Searching crystals of three elements for a target elastic constant C12

The question is which of 12 crystals of three elements has an elastic constant C12 of 37.2 GPa, to within 6.0 GPa. We answer it with HSE06 calculations in the unnamed plane-wave code, one candidate at a time.

We collect the volume per atom of the candidates, taken from earlier calculations, in the following table.

```
candidate              volume per atom (Å³)
InNi4Ge3 (Im-3m)                       13.2
Sc3ZnO (Pm-3m)                         16.5
Al2NiAg (Heusler)                      13.9
Al2CdTe4 (P-42m)                       32.8
V3MoN4 (P-6m2)                          8.7
TiAlPt2 (P4/mmm)                       14.6
SrIrAs (P6_3/mmc)                      23.2
Al4GaIr5 (P4/mmm)                      13.4
Ti3SnC (Pm-3m)                         14.9
TiPtGe (half-Heusler)                  17.4
WMoN2 (P3m1)                           11.5
V2CrFe (Heusler)                       11.6
```

Among crystals of three elements, a larger volume per atom mostly goes with a lower elastic constant C12 in earlier results. We use this trend to choose the next candidate.

A first calculation for TiAlPt2 gives 127.6 GPa. Being above the target, this points to a crystal with a larger volume per atom, and Al2CdTe4, at 32.8 Å³, yields 33.7 GPa. This crystal therefore matches the target of 37.2 GPa, and the search stops after two runs.